### Search among crystals that contain silver for a wanted formation energy

Of 10 crystals that contain silver, which reaches a formation energy of −0.73 eV/atom (tolerance 0.04 eV/atom)? Each candidate is calculated in turn with rVV10 in VASP.

Known mean nearest-neighbour distance per candidate, taken from previous calculations:

```json
[
  {"candidate": "AgAuTcCl6", "structure": "R3", "mean nearest-neighbour distance (Å)": 2.409},
  {"candidate": "Ti3Ag", "structure": "Pm-3n", "mean nearest-neighbour distance (Å)": 2.653},
  {"candidate": "CuAgTcCl6", "structure": "R3", "mean nearest-neighbour distance (Å)": 2.337},
  {"candidate": "InAgTcCl6", "structure": "R3", "mean nearest-neighbour distance (Å)": 2.481},
  {"candidate": "InAg4Sn2Sb", "structure": "I4/mmm", "mean nearest-neighbour distance (Å)": 2.914},
  {"candidate": "Ag2C2SN2O", "structure": "Pm", "mean nearest-neighbour distance (Å)": 1.486},
  {"candidate": "CdAgSb3", "structure": "I4mm", "mean nearest-neighbour distance (Å)": 2.954},
  {"candidate": "Ag2ICl", "structure": "Amm2", "mean nearest-neighbour distance (Å)": 2.915},
  {"candidate": "LiAgTcCl6", "structure": "R3", "mean nearest-neighbour distance (Å)": 2.416},
  {"candidate": "Al4Ni3Ag", "structure": "P4/mmm", "mean nearest-neighbour distance (Å)": 2.547}
]
```

The choice of candidate relies on earlier results for crystals that contain silver, in which a larger mean nearest-neighbour distance mostly came with a higher formation energy. Run 1: AgAuTcCl6. Result −0.61 eV/atom. Since the value is above the target, CuAgTcCl6 follows, with its smaller mean nearest-neighbour distance of 2.337 Å. It gives −0.72 eV/atom. With −0.72 eV/atom, CuAgTcCl6 meets the target. Runs made: two runs.